At which biaxial strain in the (111) plane does the band gap of AlP (zinc blende) reach 2.113 eV, within 0.010 eV? Calculations with G0W0@PBE in ABINIT 10.8.3 answer this question. All calculations use structures relaxed beforehand with PBEsol. For this search, the permitted settings are 0, +1, +2 and +3 % and no others.

With the first setting, 0 %, the value is 2.337 eV. Because the opening run already used the outermost setting and came out too high, the search could move in one direction only. The next run used +1 %, with the result 2.264 eV. A straight line through the last two runs reaches the target at about +3.1 %. The nearest available setting is +3 %, which gives 2.112 eV. That is close enough to 2.113 eV, so the search stops after three runs.